The question addressed here is what strain along [100] under uniaxial stress gives Al3Cu3WMo (Pmm2) a transverse strain of 0.37 %, within 0.07 %. It is answered by a sequence of PBE calculations in VASP 6.6.1. Calculations are available only at the following settings: -1.6, -0.8, +0.8 and +1.6 %.

Starting at −1.6 %, the value obtained is 0.69 %. So far the result is too high. It is known that a crystal that is stretched in one direction usually shrinks across it. The search therefore moves to +0.8 %, which yields −0.33 %. The straight line defined by the last two runs meets the target at approximately −0.85 %. The next run is therefore made at −0.8 %, the nearest available setting, giving 0.34 %. This lies within the tolerance around the target of 0.37 %, and the search ends after three runs.